The task is to find the pressure at which the mean nearest-neighbour distance of Sr2CaMoO6 (Fm-3m) reaches 2.1638 Å, within 0.0020 Å. CHGNet 0.3.0 calculations in the chgnet package provide the answer. We can run calculations only at 0, 2, 4, 6 and 8 GPa.

The search begins at 8 GPa, which gives 2.1389 Å.

The current result is too low, and pressure usually brings the atoms closer together. The search therefore tries 4 GPa next and obtains 2.1551 Å.

A straight line through the last two runs reaches the target at about 1.9 GPa. The nearest available setting is 2 GPa, which gives 2.1631 Å.

This is close enough to 2.1638 Å to meet the tolerance, so no further runs follow.